Which of the crystals that contain gallium reaches the wanted density

This section describes a search among 12 crystals that contain gallium for a density of 3.9 g/cm³, within a tolerance of 0.2 g/cm³. Each candidate was calculated in turn with PET-OMat-S as implemented in UPET.

We list below the mean atomic mass of all candidates, which is known beforehand.

| candidate | mean atomic mass (u) |
|---|---|
| Ga3As2N (P3m1) | 62 |
| AlGaSe3 (Imma) | 67 |
| GaAuS2 (I-42d) | 83 |
| Zn2GaAgSe4 (I-42m) | 78 |
| AlGaIn2As2P2 (C2) | 67 |
| Lu6AlGaC2 (P4/mmm) | 117 |
| Al2GaTe2S2 (Pm) | 63 |
| TiGa (P4/mmm) | 59 |
| Ga2Se2S (Imm2) | 66 |
| MnGaNiSn (F-43m) | 76 |
| AlGa3In2P6 (Cm) | 54 |
| AlGa6SbAs6 (Cm) | 73 |

The choice is guided by earlier results for crystals that contain gallium: those with a higher mean atomic mass mostly also have a higher density.

A first calculation for TiGa gives 6.2 g/cm³. Too high a value calls for a lower mean atomic mass. The next candidate is AlGa3In2P6, at 54 u, and it gives 4.0 g/cm³. This crystal satisfies the target of 3.9 g/cm³, which ends the search.